The question is at which pressure the lattice parameter c of Zn3AsP (Cmme) reaches 5.6898 Å, within 0.0200 Å. Calculations with r2SCAN in VASP 6.6.1 answer it. Runs are available only at 0, 4, 8 and 16 GPa.

At 0 GPa, the first run gives 5.7758 Å. The last result was too high. The next setting was chosen on the side indicated by a known effect. That effect is that pressure usually shortens the lattice parameters. With 4 GPa, the value is 5.6783 Å. The search finished after two runs. The last result is within the tolerance.